At which biaxial strain in the (0001) plane does the strain normal to the plane of SiC (P6_3mc) reach 0.7 %, within 0.1 %? Calculations with SevenNet-l3i5+D3(BJ) in SevenNet are used to find out. No setting other than -3, -1.5, +1.5 and +3 % is available for a run.

At +3 %, the starting point, the result is −1.1 %. So far the result is too low. It is known that a crystal that is stretched in a plane usually gets thinner across it. The search therefore moves to +1.5 %, which gives −0.6 %.

A linear estimate from the last two results puts the target near −2.4 %. The closest setting available, −3 %, gives 1.4 %. The last two runs, joined by a straight line, meet the target near −1.4 %. Of the available settings, −1.5 % is closest. It gives 0.7 %. This is within the tolerance, and the search ends.